## Search for a target longitudinal speed of sound among crystals of three elements

This section looks for a longitudinal speed of sound of 4.0 km/s, to within 0.1 km/s, among 11 crystals of three elements. The longitudinal speed of sound of each candidate is computed separately with AM05 in SIESTA.

Values of the volume per atom for all candidates were available from earlier calculations and are collected below.

```
candidate  structure  volume per atom (Å³)
InCu2Sb        P-6m2                  18.6
Cu3AgBr4       P-43m                  24.4
BBiO4            I-4                  13.7
K4HI3          Pm-3m                  42.4
NbCu3Se4       P-43m                  22.6
LiAl5S8        F-43m                  18.0
MgZnO2          P3m1                  12.0
Cd2NF           R-3m                  14.4
Rb3NaF4        Pm-3m                  20.7
YGaN2          P-4m2                  14.7
ReTeS          F-43m                  21.3
```

For crystals of three elements, earlier results indicate that the longitudinal speed of sound is mostly lower where the volume per atom is larger. The choice of candidates follows this.

We start with YGaN2, which gives 5.7 km/s. Above the target, the search moves to a larger volume per atom and takes Cu3AgBr4 (24.4 Å³). This gives 3.0 km/s. From a straight line through the two latest results, the target corresponds to a volume per atom of roughly 20.8 Å³. Among the remaining crystals, Rb3NaF4 (20.7 Å³) is closest. Its result is 3.6 km/s. A straight line through the last two results puts the target at a volume per atom of about 18.2 Å³. Of the remaining candidates, LiAl5S8 comes nearest (18.0 Å³) and gives 7.0 km/s. The result exceeds the target. The next candidate therefore has a larger volume per atom: InCu2Sb (18.6 Å³), which gives 4.0 km/s. The crystal matches the target value 4.0 km/s within the tolerance, which ends the search.